**Locating the biaxial strain in the (001) plane at which PtBi2 (I4/mmm) attains a prescribed Fermi velocity**

For PtBi2 (I4/mmm), the aim is to find the biaxial strain in the (001) plane at which the Fermi velocity comes to 7.978 ×10⁵ m/s within 0.040 ×10⁵ m/s. Calculations with LDA, carried out in FLEUR MaX-R8.1, settle the matter. Before these calculations were made, the structures had been relaxed with a different method, PBE+D3(BJ). At our disposal are runs at the settings -1, 0, +1 and +2 % and at no others, and it is within this set that the answer has to be found.

We begin at 0 %, where the calculation gives 7.713 ×10⁵ m/s. The value so far lies below the target, but one run alone does not reveal the direction in which to move, so a second is made at +2 %, giving 7.095 ×10⁵ m/s.

A straight line through the last two runs reaches the target at about −0.9 %. The nearest available setting is −1 %, which gives 7.987 ×10⁵ m/s. This meets the target 7.978 ×10⁵ m/s within the tolerance, which concludes the search after three runs.